We have 12 films with (0001) faces. We want one whose surface energy is 1.248 J/m², give or take 0.050 J/m². The surface energy comes from rigid-ion Morse calculations in LAMMPS, one crystal after another. We already know the mean nearest-neighbour distance of every candidate from earlier calculations. Here they are.

```
candidate       crystal structure    film  mean nearest-neighbour distance (Å)
Li2MnO2(0001)               P-3m1   5.2 Å                                 2.02
Sc2O3(0001)                  R-3c   4.8 Å                                 1.99
Ti3Zn2O8(0001)               R-3m  14.1 Å                                 1.95
Gd2O3(0001)                 P-3m1  11.9 Å                                 2.31
TiCoO3(0001)                  R-3   9.3 Å                                 1.93
MgGeO3(0001)                  R-3   9.3 Å                                 1.88
CaSnO3(0001)                  R-3  15.2 Å                                 2.08
MgSnO3(0001)                  R-3  18.6 Å                                 2.01
TiNiO3(0001)                  R-3   9.2 Å                                 1.84
Al2O3(0001)                  R-3c  12.9 Å                                 1.77
MgSiO3(0001)                  R-3   9.1 Å                                 1.79
TiZnO3(0001)                  R-3  14.1 Å                                 1.92
```

Earlier results for films with (0001) faces show that a larger mean nearest-neighbour distance mostly goes with a lower surface energy. This guides the choice.

We start with Ti3Zn2O8(0001). The result is 0.690 J/m².

Since the result is too low, we choose a crystal with a smaller mean nearest-neighbour distance. This is TiNiO3(0001), at 1.84 Å. Its result is 1.715 J/m².

From a straight line through the two most recent points, a mean nearest-neighbour distance of about 1.89 Å is expected to meet the target. Among those left, MgGeO3(0001) (1.88 Å) is nearest, and its result is 1.225 J/m².

So MgGeO3(0001) is the answer. Its value of 1.225 J/m² meets the target of 1.248 J/m².